**Finding the biaxial strain in the (100) plane that sets the strain normal to the plane of NbCoRuMo (Pmmm)**

We look for the biaxial strain in the (100) plane at which NbCoRuMo (Pmmm) has a strain normal to the plane of -1.19 %. A deviation of up to 0.10 % is accepted. Each run is an LDA calculation with VASP. Runs can be done at -1, -0.5, +0.5 and +1 % and nowhere else. Any answer has to come from one of these settings.

We start at -1 %. The result is 1.28 %. The search stands at a value that is too high. It is known that a crystal that is stretched in a plane usually gets thinner across it. Following that, the next setting is -0.5 %. It gives 0.64 %. Drawing a straight line through the last two results gives about +0.93 %. The next run is at +1 %, the nearest option. The result is -1.20 %. This value is close enough to the target of -1.19 %. The search took three runs.